Crystals that contain oxygen: selection by elastic constant C44

Goal: among 16 crystals that contain oxygen, find one with an elastic constant C44 of 18.27 GPa, within 4.00 GPa. Elastic constant C44 is calculated one candidate at a time with LDA in VASP. Formation energy of the candidates, from earlier calculations:

\begin{tabular}{lrr}
\hline
candidate & structure & formation energy (eV/atom) \\
\hline
LiTaO2 & P6\_3/mmc & -2.77 \\
HfO2 & P4\_2/nmc & -3.98 \\
Mg2CdO3 & P-3m1 & -2.47 \\
ScAlO3 & R32 & -3.64 \\
GaInO3 & R3c & -2.07 \\
BaSrTi2O6 & Fm-3m & -3.56 \\
BaCaSn2O6 & P4/mmm & -2.54 \\
Zn2CdO3 & P3m1 & -1.50 \\
Cs4WTeO6 & P3 & -1.88 \\
Ca2ZrPbO6 & P4/mmm & -2.67 \\
ZnCdO2 & P3m1 & -1.41 \\
ZrSnO3 & cubic perovskite & -2.67 \\
Sc2AlInO6 & R3 & -3.27 \\
SrTiO3 & cubic perovskite & -3.59 \\
Mg2ZnO3 & P-3m1 & -2.63 \\
TiO2 & rutile & -3.45 \\
\hline
\end{tabular}

For crystals that contain oxygen, a higher formation energy has mostly gone with a lower elastic constant C44 in earlier results. That trend steers the selection.

First candidate: GaInO3. Elastic constant C44: 73.67 GPa.

Result too high. Next candidate ZnCdO2, formation energy -1.41 eV/atom, higher than before. Result 17.96 GPa.

This crystal meets the target within tolerance. The search stops here.